Our target is a lattice parameter c of 20.7742 Å for ZnTe (P6_3mc), within 0.0300 Å, and the setting to vary is the pressure. Each run is a CHGNet 0.3.0+D3(BJ) calculation in the chgnet package. Any answer has to come from a short list, since runs are available at 0, 1, 2 and 4 GPa and nowhere in between.

The opening run is made at 0 GPa and returns 21.2811 Å.

At this point the value is too high. It is well established that pressure usually shortens the lattice parameters, so 1 GPa is the sensible next step. It gives 21.1892 Å.

We are heading the right way but have not gone far enough, so 4 GPa comes next. It gives 20.7742 Å.

That is within the tolerance, so the search stops here.